For Fe2NiPt (P2/m), the question is which biaxial strain in the (001) plane gives a density of 11.68 g/cm³ within 0.03 g/cm³. Each run is a PET-OMat-S calculation in UPET. The entries for this crystal cover -1.5, -0.75, 0, +0.75 and +1.5 % and no other settings.

First run: 0 %, giving 11.93 g/cm³. The current result is too high, and stretching a crystal usually lowers its density. The search therefore moves to +1.5 %. This gives 11.69 g/cm³. This is within the tolerance of the target, and the search ends after two runs.